For ZnSnO3 (R3c), a density of 6.559 g/cm³ is targeted, with a tolerance of 0.005 g/cm³. The strain along [11-20] under uniaxial stress is varied, and each setting is calculated with MACE-MPA-0 in MACE. The calculations are available only at the following settings: -2, -1, 0, +1 and +2 %.

Starting at 0 %, the calculation returns 6.584 g/cm³. The last result was too high. The correction follows from the fact that stretching a crystal usually lowers its density. The next run was made at +2 %. This gave 6.537 g/cm³. A straight line through the last two runs reaches the target at about +1.1 %. The nearest available setting is +1 %, which gives 6.561 g/cm³. The result meets the target of 6.559 g/cm³ within the tolerance. No further run is needed, and the search ends after three runs.